Finding the pressure that gives Cd4CuAs3 (P-6m2) a prescribed lattice parameter a

Calculations with PBEsol in GPAW are used to determine the pressure at which the lattice parameter a of Cd4CuAs3 (P-6m2) equals 4.702 Å, within 0.001 Å. The settings at which a calculation may be performed are restricted to 0, 0.5, 1, 1.5 and 2 GPa.

A starting value of 4.716 Å is obtained at 0 GPa. It is known that pressure usually shortens the lattice parameters. With the current value too high, the setting is therefore moved to 0.5 GPa, and 4.709 Å is obtained.

A straight line through the last two runs reaches the target at about 1.00 GPa. The nearest available setting is 1 GPa, which gives 4.702 Å. This is within the tolerance, and the search is ended.